I wanted to know at which strain along [110] under uniaxial stress the band gap of Cd5Te4Se (I-4) reaches 0.50 eV, within 0.01 eV. I answered this with calculations using PBEsol in GPAW. I can only run the calculation at the following settings: 0, +1.5, +3 and +4.5 %.

I started at 0 %, which gives 0.60 eV. My first run used a setting at one end of the range, and its value came out too high. That leaves only the settings on one side, so I ran +1.5 % next. It gives 0.57 eV. A straight line through the last two runs reaches the target at about +5.0 %. The nearest setting available is +4.5 %, which gives 0.50 eV. I accepted this value, since it lies within the tolerance, and made no further runs.